### Finding the biaxial strain in the (001) plane at which Ti2Cd (I4/mmm) reaches a target density

For Ti2Cd (I4/mmm), where does the density hit 6.60 g/cm³, to within 0.01 g/cm³, as we vary the biaxial strain in the (001) plane? We find out with PBEsol in the unnamed plane-wave code. Keep in mind, though, that runs are possible at -0.8, 0, +0.8 and +1.6 % and nowhere in between.

Beginning at +0.8 %, the result is 6.49 g/cm³.

What we have so far is too low. Physics helps here: stretching a crystal usually lowers its density. Following that, the next setting is −0.8 %, and it gives 6.60 g/cm³.

That result is within the tolerance, and the search ends.